### The biaxial strain in the (0001) plane that gives VC (WC type) a chosen density

For VC (WC type), the density depends on biaxial strain in the (0001) plane. The aim is a value of 5.85 g/cm³, within 0.02 g/cm³. The calculations are done with WC in SIESTA. The settings at which a calculation may be performed are restricted to -2, -1, 0, +1 and +2 %.

The first run is at +1 %. It gives 5.62 g/cm³. So far the result was too low. It is known that stretching a crystal usually lowers its density. That pointed to -1 % as the next setting. The run gave 5.79 g/cm³.

A straight line through the last two runs reaches the target at about -1.7 %. The nearest available setting is -2 %. It gives 5.89 g/cm³. Between -2 % and -1 % there is no other setting. The target, 5.85 g/cm³, falls between their results. Neither is close enough. The best result is 5.89 g/cm³, from -2 %. Interpolating linearly gives an estimate of about -1.6 %.